10 crystals of space group Pna2_1. Looking for a lattice parameter a of 5.835 Å (within 0.060 Å). One calculation per candidate, LDA in CP2K 2026.2. Candidates and their mean atomic mass, known in advance:

```
candidate  mean atomic mass (u)
MgSiAs2                      51
MgSiSb2                      74
CdSiN2                       42
MgSnN2                       43
MgGeN2                       31
MgZnO2                       30
ZnGeN2                       42
MgSiN2                       20
GaCuO2                       41
MgSiP2                       29
```

We pick using a trend seen before in crystals of space group Pna2_1. Those with a higher mean atomic mass mostly have a larger lattice parameter a. The trend is not assumed beyond crystals of space group Pna2_1. MgSiSb2 first. Result: 7.412 Å. Too high. Next comes CdSiN2, whose mean atomic mass is lower at 42 u. Its result is 5.344 Å. Linear estimate for mean atomic mass: 50 u. MgSiAs2 is closest among those left, with 51 u. Value 6.806 Å. From the last two results, a straight line points to a mean atomic mass of about 45 u. Ran MgSnN2 (43 u): 5.842 Å. The crystal we looked for is found. The search ends.